Goal: the biaxial strain in the (001) plane where Al5InP6 (C222)'s volume per atom comes to 22.20 Å³, within 0.03 Å³. Calculations are done with GFN1-xTB in tblite 0.8.0. The choice of setting is limited to -2.25, -1.5, -0.75 and 0 %.

The calculation at -2.25 % comes first. It gives 21.81 Å³.
At this point the value is too low. The next setting follows from a known fact: stretching a crystal usually gives it more volume. So we take -0.75 %. This gives 22.14 Å³.
Right direction, not far enough. We continue to 0 % and get 22.29 Å³.
No available setting hits 22.20 Å³. It lies between the results for -0.75 % and 0 %, and both are outside the tolerance. The best is -0.75 %, with 22.14 Å³. A straight line between the two results gives about -0.45 %.